### Finding the biaxial strain in the (001) plane that gives Cd3Te2S (Cm) the wanted in-plane stress

We look for the biaxial strain in the (001) plane at which Cd3Te2S (Cm) has an in-plane stress of −1.6 GPa, within 0.2 GPa, and run PBE calculations in GPAW to find it. We can run the calculations only at -2.4, -1.2, +1.2 and +2.4 %.

Starting at +1.2 %, we obtain 0.8 GPa.

So far the result is too high. We know that more stretching needs more tensile stress, so the next run uses −2.4 % and gives −1.6 GPa.

This lies within the tolerance, so the search stops here after two runs.